Among 12 crystals of space group R3, a crystal with a transverse speed of sound of 3.25 km/s, to within 0.06 km/s, was sought. Candidates were calculated one after another with MACE-MPA-0, using MACE. The mean atomic mass of each candidate was already known and is listed in the following table.

```
candidate,mean atomic mass (u)
NiSiBi2O6,60
AlCuSn2O6,42
Cr2AlSbSe6,73
Sc3GaIn2N6,43
LuTaPb2O6,87
LaScAlGaO6,38
Ti3Ag2P6TeO24,29
NaLiIr2O6,51
LaScRu2O6,48
Co3IrSi4,60
ScGaBi2O6,63
AlRuBi2O6,64
```

Among crystals of space group R3, a higher mean atomic mass had been found mostly to go with a lower transverse speed of sound in earlier results. The search made use of this trend.

1. The first candidate was Ti3Ag2P6TeO24, whose transverse speed of sound came out as 3.36 km/s.
2. Being too high, the result led to the choice of AlCuSn2O6, a crystal with a higher mean atomic mass of 42 u, which yielded 3.23 km/s.

This crystal satisfied the requirement of 3.25 km/s, and the search closed after two runs.